## Finding the biaxial strain in the (11-20) plane at which Ba2TiVS6 (P-3m1) reaches a given strain normal to the plane

Using LDA in Quantum ESPRESSO 7.5, we search for the biaxial strain in the (11-20) plane at which the strain normal to the plane of Ba2TiVS6 (P-3m1) lies within 0.10 % of 0.54 %. The setting cannot be varied freely here, because results can be obtained at -1.5, -0.75, +0.75 and +1.5 % and at no other values.

At +1.5 %, the starting point, the result is -0.96 %. So far the value is too low. Since a crystal that is stretched in a plane usually gets thinner across it, the next setting should lie on the side that corrects this, and we therefore try +0.75 %, which gives -0.51 %. Drawing a straight line through the last two results, we expect the target near -1.00 %. We therefore run at -0.75 %, the closest setting available, and obtain 0.55 %. Since this is close enough to the target of 0.54 %, no further runs are needed.

All of the runs described above appear in the following table, kept in their original order.

```
strain (%)  normal strain (%)
1.5                     -0.96
0.75                    -0.51
-0.75                    0.55
```